# Matching a set mean nearest-neighbour distance among crystals of space group R-3

Using PBE in VASP 6.6.1, candidates from 16 crystals of space group R-3 are calculated one after another until one has a mean nearest-neighbour distance of 2.066 Å, within 0.020 Å. The mean atomic mass of each candidate is already known:

```
candidate      mean atomic mass (u)
Ba6Na2BiSbO12                 63.30
Tl6TeO6                      111.53
LiRuF6                        27.75
Li2MgSi2O6                    17.30
NaBiO3                        55.99
Li2TaSbO6                     41.26
LiBiO3                        52.78
MnGeO3                        35.11
MnFeC2O6                      23.08
La2TiRuO6                     52.28
LiMnPO4                       22.41
KBiO3                         59.21
La3LuO6                       68.77
AgSbO3                        55.53
HfNiO3                        57.04
Cr2Se3                        68.18
```

Earlier results for crystals of space group R-3 show that those with a higher mean atomic mass mostly have a larger mean nearest-neighbour distance. This guides the choice here.

Calculated first, Tl6TeO6 has a mean nearest-neighbour distance of 2.177 Å. That is too high, so a crystal with a lower mean atomic mass is next: La3LuO6, at 68.77 u. It gives 2.284 Å. For La3LuO6, the result moved away from the target. Mean atomic mass does not tell the whole story, so the search continues. To lower the result, we choose La2TiRuO6, whose mean atomic mass of 52.28 u is lower. The calculation gives 2.072 Å. This crystal is the one looked for, found after three runs.